Search among crystals of space group P4/mmm for a target minimum direct gap

Objective: identify which of 11 crystals of space group P4/mmm has a minimum direct gap of 0.301 eV, within 0.070 eV. The minimum direct gap is calculated for one candidate at a time with revTPSS in VASP 6.6.1. The following table gives the mean atomic mass of every candidate, which is available in advance.

```
candidate  mean atomic mass (u)
Mg2TiSnO6                    31
LaBi2ClO4                    82
KLaTi2O6                     37
Sr2HfTiO6                    50
ZrTiPb2O6                    65
YBi2ClO4                     76
ScTaPb2O6                    74
KLaZr2O6                     46
SrZrAl2O6                    33
KLaHf2O6                     63
Pb2SeS                      131
```

Earlier results for crystals of space group P4/mmm show that those with a higher mean atomic mass mostly have a smaller minimum direct gap. This guides the choice of candidates.

1. The search begins with YBi2ClO4, which gives 1.592 eV.
2. Above target. Selecting a higher mean atomic mass: Pb2SeS, mean atomic mass 131 u, result 0.273 eV.

With 0.273 eV, Pb2SeS fulfils the condition, and the search ends after two runs.